Which of 10 crystals of space group P2/m that contain selenium has a density of 6.211 g/cm³, within 0.100 g/cm³? To answer this, the density is computed for each candidate in turn, with PBE+D3(BJ) in VASP 6.6.1. The table below lists each candidate together with its mean atomic mass, which is already known.

```
candidate  mean atomic mass (u)
WMoTeSe3                    107
ZrHfSe4                      98
SnSeS                        77
SbAsTeSe2                    96
VBiTe2Se2                   112
ZrWSe4                       98
Sb4Te3Se3                   111
ScSbTeSe2                    90
HfNbSe4                      98
Al4Se3S3                     44
```

The choice was guided by a trend found in earlier results for crystals of space group P2/m that contain selenium: where the mean atomic mass is higher, the density is mostly higher as well.

The search begins with ZrHfSe4, which gives 6.669 g/cm³. The result lies above the target, so ScSbTeSe2, whose mean atomic mass is lower at 90 u, is calculated next. It yields 5.603 g/cm³. From the last two results, a linear estimate gives a mean atomic mass of roughly 95 u. The nearest remaining candidate, SbAsTeSe2, has 96 u and gives 6.172 g/cm³. Its value lies within the tolerance, and it is thus the crystal sought.